Our goal is to find, among 14 point defects in crystals that contain nitrogen, a crystal with a change in volume per atom of 19.17 %, to within 0.70 %. The change in volume per atom is calculated with r2SCAN in GPAW, one candidate at a time.

The table below lists the distance to the site's neighbours for each candidate, taken from earlier calculations.

\begin{tabular}{lrrr}
\hline
candidate & crystal structure & defect & mean distance to neighbours (Å) \\
\hline
MoN & P6\_3mc & 12.5\% Se & 2.42 \\
Ta5NbN6 & P-62m & 16.7\% C & 2.14 \\
B2PN & P-4m2 & 12.5\% Si & 1.95 \\
ScInN2 & P2/m & 16.7\% Se & 2.74 \\
TiTa2Nb3N6 & P3m1 & 16.7\% Cl & 2.68 \\
Zr2TiN3 & P2/m & 25\% Nb & 2.22 \\
TaNb2CN2 & Imm2 & 25\% Hf, +1.5\% biaxial strain in the (001) plane & 2.26 \\
NbN & WC type & 25\% Ta & 2.22 \\
ZrTi4N5 & Immm & 20\% O & 2.21 \\
ZrTi5N6 & P-3m1 & 16.7\% B & 2.26 \\
ScN & rock salt & 12.5\% Hf & 2.23 \\
ZrTi2CN2 & P3m1 & 25\% B & 2.24 \\
WMoN2 & P3m1 & 12.5\% S & 2.50 \\
InN & wurtzite & 25\% C, −1.5\% biaxial strain in the (0001) plane & 2.20 \\
\hline
\end{tabular}

We can use a trend from earlier results: among point defects in crystals that contain nitrogen, the distance to the site's neighbours and the change in volume per atom mostly rise together. So when the change in volume per atom should be larger, we pick a candidate whose distance to the site's neighbours is larger. First up is B2PN with 12.5% Si, with a change in volume per atom of 6.87 %. This is below the target. The next crystal is MoN with 12.5% Se, whose distance to the site's neighbours of 2.42 Å is larger. It gives 8.90 %. As the result falls short of the target, ScInN2 with 16.7% Se, with a larger distance to the site's neighbours of 2.74 Å, is calculated next and gives 18.92 %. That matches the target of 19.17 %, and we can stop after three runs.